## CsF (rock salt): minimum direct gap controlled by biaxial strain in the (001) plane

The aim was to find the biaxial strain in the (001) plane for which the minimum direct gap of CsF (rock salt) equals 6.077 eV within 0.005 eV. All runs used r2SCAN+SOC in VASP 6.6.1. Structural relaxation had been carried out beforehand using r2SCAN. Calculations are available only at the following settings: 0, +0.75, +1.5 and +2.25 %.

At +1.5 %, the calculation gives 6.110 eV. The result is too high. Because one run does not reveal the trend, a further calculation at 0 % was carried out, giving 6.178 eV.

From a linear estimate based on the last two runs, the target should be reached near +2.23 %. The run at +2.25 %, the nearest available setting, gives 6.077 eV. With the target of 6.077 eV reproduced within the tolerance, the search is complete.

The following table gathers the runs described above, arranged in the order in which they were made.

| strain (%) | minimum direct gap (eV) |
|---|---|
| 1.5 | 6.110 |
| 0 | 6.178 |
| 2.25 | 6.077 |